### Screening crystals of space group R3m for a given effective electron mass

Which of 10 crystals of space group R3m has an effective electron mass of 0.15 mₑ, within 0.02 mₑ? We answer this by calculating the effective electron mass of one candidate after another with r2SCAN in the unnamed plane-wave code.

Values of minimum direct gap for all candidates, known from earlier calculations, are collected in the table below.

```
candidate    minimum direct gap (eV)
AlIn4As5                        0.42
AlIn4P5                         1.38
Zn5Cd2Se7                       1.32
Al5Sb2P3                        0.89
ScAlSb2O6                       3.77
Mg2ZnCd2Te5                     1.57
YSc2Ga2N5                       1.82
Zn3HgSeS3                       1.46
AlIn4N5                         0.30
Al5Sb3P2                        0.77
```

The choice of candidates follows a trend from earlier results for crystals of space group R3m: a larger minimum direct gap mostly comes with a larger effective electron mass.

We start with AlIn4P5, which gives 0.10 mₑ.

Being below the target, the result calls for a larger minimum direct gap. The next candidate, Mg2ZnCd2Te5 at 1.57 eV, gives 0.14 mₑ.

With a result matching 0.15 mₑ, this crystal is the one sought, identified after two runs.